## Candidates among crystals that contain tellurium for a specified minimum direct gap

Question: which of 11 crystals that contain tellurium reaches a minimum direct gap of 1.14 eV, within 0.09 eV? I compute candidates one by one using mBJ in VASP. Before these calculations, all structures were relaxed with PBEsol.

The table shows the mean atomic mass, which is known for all candidates.

| candidate | mean atomic mass (u) |
|---|---|
| Sc2GeTe4 (I-4m2) | 96.13 |
| Cd2TeS (P3m1) | 96.12 |
| ZnBeTeSe (R3m) | 70.24 |
| PbTe2O5 (P2_1/c) | 67.80 |
| ZnHgTeSe (P3m1) | 118.14 |
| Pb4Te3Se (Pm-3m) | 161.32 |
| ZnPbTeSe (P3m1) | 119.79 |
| Zn2HgTe3 (P3m1) | 119.02 |
| Zn6TeSe3S2 (C2) | 68.41 |
| NaBiTeSe (P3m1) | 109.64 |
| MgCu2GeTe4 (I-4) | 91.80 |

For crystals that contain tellurium, earlier results show mean atomic mass and minimum direct gap mostly moving in opposite directions: a higher mean atomic mass usually means a smaller minimum direct gap. I pick candidates accordingly.

1. First, Zn6TeSe3S2: 2.77 eV.
2. The result is above the target. Next is NaBiTeSe, whose mean atomic mass is higher at 109.64 u. It gives 1.13 eV.

This crystal fits the requirement. Search complete.